# Which share of N replaced by C gives HfN (rock salt) the wanted density

This entry searches for the share of N replaced by C at which HfN (rock salt) has a density of 13.3 g/cm³, within 0.1 g/cm³. All runs use optB86b-vdW in VASP 6.6.1. Runs are available only at 0, 25, 50, 75 and 100 %.

First run: 0 %, giving 13.9 g/cm³.

Since the first value was too high and came from an end setting, the search can only move one way. It moves to 50 %, which gives 13.3 g/cm³. This meets the target of 13.3 g/cm³. No further runs.